A search over point defects in crystals that contain cadmium for a given change in volume per atom

We search 12 point defects in crystals that contain cadmium for one whose change in volume per atom equals 0.95 % within 0.10 %. Each candidate requires a calculation with PBEsol, carried out in VASP 6.6.1.

Values of the distance to the site's neighbours from earlier calculations are available for all candidates and are listed below.

```
candidate   crystal structure                      defect  mean distance to neighbours (Å)
ZnCdSe2                  P3m1  Te-doped, cell of 32 atoms                            2.689
Zn4CdS5                 I-4m2                    12.5% Li                            2.363
BeCd2HgSe4               Pmm2  As-doped, cell of 32 atoms                            2.431
Cd2SnO4                  Pbam  Zn-doped, cell of 28 atoms                            2.222
HgCdTe2                 P-4m2  As-doped, cell of 32 atoms                            2.573
Cd2HgTe3                   Pm  In-doped, cell of 24 atoms                            2.860
Cr2CdO4                spinel  Al-doped, cell of 28 atoms                            1.841
Zn3CdSe2S2               P3m1                    16.7% In                            2.712
CdSnS3                    R32  Hf-doped, cell of 30 atoms                            2.540
Sr5CdO6                  Pmmm  Pb-doped, cell of 24 atoms                            2.594
MgZnCdTe3              P6_3mc  Cl-doped, cell of 36 atoms                            2.914
MgZn2CdO4                Amm2  Mn-doped, cell of 32 atoms                            2.008
```

Earlier results for point defects in crystals that contain cadmium show that those with a larger distance to the site's neighbours mostly have a larger change in volume per atom. This guides the choice of the next candidate.

Starting with Pb-doped Sr5CdO6, the change in volume per atom is found to be 0.24 %. This is too low, so a crystal with a larger distance to the site's neighbours is chosen next: Zn3CdSe2S2 with 16.7% In, with a distance to the site's neighbours of 2.712 Å. It gives 4.72 %. This is too high, so a crystal with a smaller distance to the site's neighbours is chosen next: Te-doped ZnCdSe2, with a distance to the site's neighbours of 2.689 Å. It gives 1.38 %. The rule guiding the search and the values computed so far both point to a distance to the site's neighbours from 2.594 Å to 2.689 Å. Every candidate not yet tried lies outside this interval. The search therefore ends after three runs, with Te-doped ZnCdSe2 closest at 1.38 %.